### Finding the biaxial strain in the (010) plane that gives NiSi (Pmmn) a desired density

Suppose we need the density of NiSi (Pmmn) to be 6.276 g/cm³, within 0.004 g/cm³. Calculations with PBEsol in VASP tell us which biaxial strain in the (010) plane achieves this. Calculations are available only at the following settings: 0, +1.2, +2.4 and +3.6 %.

At 0 %, the first run gives 6.376 g/cm³. The value so far is too high. Since stretching a crystal usually lowers its density, the next setting to try is +2.4 %, which gives 6.275 g/cm³. This is close enough to 6.276 g/cm³ to end the search, which took two runs in total.